The question considered here is which of 13 crystals that contain carbon has a formation energy of −0.807 eV/atom, within 0.060 eV/atom. The formation energy is calculated for one candidate at a time with PET-OMat-S in UPET.

Previous calculations have established the volume per atom of all candidates. The values are collected in the table that follows.

```
candidate           volume per atom (Å³)
BaV2C2 (P4mm)                     18.368
Zr2Si3C5 (P3m1)                   12.848
Hf4TiC5 (Immm)                    12.098
Nb4VC2N3 (Cm)                     10.845
GeSnC2 (R3m)                      14.763
ZrSi3Ge2C2 (R3m)                  15.240
Mn3In2Re3C2 (P4mm)                13.648
TaNbCN (Pma2)                     11.035
Si2SnC (Fmm2)                     18.956
Ti2VSiC4 (P3m1)                   12.118
TiTaC (R3m)                       13.637
WGeC2 (P3m1)                      12.789
Hf2Ti2CN3 (R3m)                   10.898
```

The selection is guided by a trend found earlier for crystals that contain carbon: those with a larger volume per atom tend to have a higher formation energy.

1. Starting with WGeC2, one obtains a formation energy of 0.608 eV/atom.
2. Being too high, this result points to a crystal with a smaller volume per atom. The choice falls on Nb4VC2N3 (10.845 Å³), which yields −0.787 eV/atom.

This value agrees with the target of −0.807 eV/atom within the tolerance, so this crystal is the one sought.